Using HSE06@PBE in GPAW, I searched for the pressure that gives AlInO3 (C2/m) a band gap of 4.224 eV, within 0.020 eV. Before these calculations, the structures were relaxed with PBE. Only the settings 0, 2, 4 and 6 GPa can be calculated here.

The first run, at 0 GPa, gives 4.001 eV. The first run uses the setting at one end of the range and gives a value that is too low. Only settings on one side remain, so 4 GPa comes next. It gives 4.213 eV. With this, the search is done. The result is within the tolerance, and it took two runs.